For ZrHfSi2O8 (I-4m2), which pressure brings the lattice parameter a to 6.4363 Å, within 0.0090 Å? We calculate it with PBEsol, using ABINIT. Only 0, 5, 10, 15 and 20 GPa are possible settings for a run here.

Starting from 0 GPa, we obtain 6.5842 Å. We are too high at the moment. We know that pressure usually shortens the lattice parameters. That points to 10 GPa, which gives 6.4838 Å. A linear estimate through the last two runs points to about 14.7 GPa. We run the nearest setting, 15 GPa, and obtain 6.4416 Å. The result matches 6.4363 Å within the tolerance, which ends the search after three runs.